Search for the biaxial strain in the (001) plane at which Mn5SbO12 (C2/m) reaches a set volume per atom

At which biaxial strain in the (001) plane does the volume per atom of Mn5SbO12 (C2/m) come to 11.63 Å³, within 0.02 Å³? I settle this with PBE+D3(BJ) calculations in GPAW. The protocol allows runs at 0, +1.2, +2.4 and +3.6 % and at no other settings.

I begin with a run at 0 % and obtain 11.34 Å³. The last run left the value too low. Given that stretching a crystal usually gives it more volume, the next setting should be +2.4 %. With it I get 11.63 Å³. This is close enough to 11.63 Å³, so no further run is needed.